Among 11 crystals that contain arsenic, we look for one whose shear modulus comes to 35 GPa, allowing 2 GPa. The shear modulus is obtained with SevenNet-l3i5 in SevenNet, candidate by candidate. Earlier calculations give the volume per atom of each candidate, as listed in the following table.

| candidate | volume per atom (Å³) |
|---|---|
| Ga2In3As5 (C2) | 27.23 |
| Be2Si2AsP3 (Pm) | 17.38 |
| Al2Ga2AsP3 (Fmm2) | 21.43 |
| Cu4BiAs3S4 (Pm) | 20.91 |
| Mg4AsI5 (P-62m) | 35.90 |
| Ga2AsP (I-42d) | 22.14 |
| Nb6AsP5 (Imm2) | 16.44 |
| ZrAgSiAs (P4/nmm) | 17.99 |
| Ga2In2SbAs3 (R3m) | 28.33 |
| BaTaAsO2 (P4/mmm) | 17.94 |
| AlGa5AsN5 (Cm) | 13.12 |

Among crystals that contain arsenic, a larger volume per atom has mostly gone together with a lower shear modulus in earlier results, and the search makes use of this.

The first candidate is Ga2In3As5, whose shear modulus comes out at 25 GPa.

Being too low, the value points to a smaller volume per atom. Accordingly, Ga2AsP (22.14 Å³) is calculated next, giving 35 GPa.

That matches the target of 35 GPa within the tolerance, so this is the crystal that was looked for.